### Tuning the band gap of Al3GaSb3As (Cm) by biaxial strain in the (100) plane

This section determines, by calculation with HSE06@PBE in GPAW, the biaxial strain in the (100) plane that gives Al3GaSb3As (Cm) a band gap of 0.700 eV to within 0.030 eV. Before these calculations, the structures were relaxed with PBEsol. At settings other than -2, -1, 0, +1 and +2 %, no runs could be done.

Starting at 0 %, one obtains 1.055 eV.

Being too high, the result calls for a change of setting whose direction is not yet known. The run at -2 % gives 1.214 eV.

The last step went in the wrong direction. The next run is therefore at +2 %, on the other side, and gives 0.682 eV.

The result therefore agrees with the target of 0.700 eV within the tolerance, and no further run is needed.

Between the runs, exactly 0.700 eV is reached at an interpolated setting of about +1.90 %.